The task is to find which of 13 crystals of two elements has a volume per atom of 12.96 Å³, within 0.80 Å³. We shall calculate the volume per atom with LDA in VASP 6.6.1, taking one candidate after another.

The mean atomic mass is already known for all the candidates. It is listed below.

| candidate | mean atomic mass (u) |
|---|---|
| Si3N4 (Fd-3m) | 20.04 |
| Ti3Al (P6_3/mmc) | 42.65 |
| YTe (rock salt) | 108.25 |
| ScAl (R-3m) | 35.97 |
| TaRu (CsCl type) | 141.01 |
| SnO2 (I4_1/amd) | 50.24 |
| CuO2 (Cmcm) | 31.85 |
| MgH2 (rutile) | 8.77 |
| Be3N2 (P6_3/mmc) | 11.01 |
| Ta2O5 (Pmmm) | 63.13 |
| MnO2 (rutile) | 28.98 |
| CdS (P6_3/mmc) | 72.23 |
| InSb (zinc blende) | 118.29 |

In earlier results for crystals of two elements, the mean atomic mass and the volume per atom mostly rise together, with a higher mean atomic mass going with a larger volume per atom. This tells us which candidate to pick. We begin with YTe, which gives a volume per atom of 27.44 Å³. The result is above the target, so the next candidate should have a lower mean atomic mass. We choose CuO2, with 31.85 u, and get 8.82 Å³. The last two results define a straight line that reaches the target at a mean atomic mass of about 48.84 u. SnO2, with 50.24 u, is the closest of the remaining crystals, and it gives 13.43 Å³. This lies within the tolerance, so we have found our crystal after three runs.